This search addresses the strain along [0001] under uniaxial stress at which Al2GaB2N5 (R3m) attains a minimum direct gap of 3.844 eV (tolerance 0.020 eV), using Quantum ESPRESSO 7.5 at the PBE level. The search was confined to the discrete settings -3.6, -2.4, -1.2 and 0 %.

The first run, at 0 %, gives 3.390 eV.

The value from the first run at an extreme setting was found to be too low, which left settings on one side only. -2.4 % was taken next and gave 3.725 eV.

A linear estimate from the last two runs places the target near -3.3 %, so the closest available setting, -3.6 %, is used next and yields 3.846 eV.

The target of 3.844 eV is thus met at -3.6 %, with 3.846 eV, after three runs.